Strain along [11-20] under uniaxial stress as a means of setting the band gap of MgCd3Te4 (P3m1)

Using VASP and PBE, a series of runs was performed on MgCd3Te4 (P3m1) to locate the strain along [11-20] under uniaxial stress at which its band gap equals 0.815 eV within 0.004 eV. The setting may take the values 0, +1, +2 and +3 % and no others.

A first calculation at 0 % gives a value of 0.900 eV. With the first run at the outermost setting and its value too high, only settings on the opposite side are left to consider. The next run, at +2 %, gives 0.843 eV. The last two runs, joined by a straight line, point to approximately +3.0 %. At +3 %, the closest available setting, the value is 0.816 eV. This value meets the target within the tolerance, and the search is therefore complete.